Controlling the volume per atom of BaH2 (P-3m1) through the biaxial strain in the plane normal to [001]

The question is at which biaxial strain in the plane normal to [001] the volume per atom of BaH2 (P-3m1) reaches 16.56 Å³, within 0.02 Å³. Calculations with PBE+D3(BJ) in the unnamed code provide the answer. Only the settings -2.23, -1.78, -1.49, 0, +0.5, +0.61, +2.96 and +4.56 % can be examined, as the runs are restricted to these values.

The first calculation, at 0 %, gives 16.26 Å³. It is known that stretching a crystal usually gives it more volume. As the result so far was too low, the search continued with +0.5 %, yielding 16.49 Å³. A straight line through the last two results reaches the target at about +0.65 %. The nearest available setting is +0.61 %, which gives 16.55 Å³. The result of 16.55 Å³ at +0.61 % lies within the tolerance, and the search ends after three runs.

A summary of every run described above, listed in chronological order, is provided in the table below.

| strain (%) | volume per atom (Å³) |
|---|---|
| 0 | 16.26 |
| 0.5 | 16.49 |
| 0.61 | 16.55 |